The question is which biaxial strain in the (110) plane brings the minimum optical phonon frequency of BaZrO3 (cubic perovskite) to 26 cm⁻¹, within 3 cm⁻¹. It is answered with PBE in Quantum ESPRESSO 7.5. Values are available at 0, +0.8, +1.6 and +2.4 %. Other settings have no entries.

We start at +1.6 %. This gives 67 cm⁻¹.
This is above the target, and the direction is not yet known. The next run is at 0 % and gives 93 cm⁻¹.
Wrong direction. A run at +2.4 %, on the other side, gives 27 cm⁻¹.
The result is within the tolerance, so no further run is needed.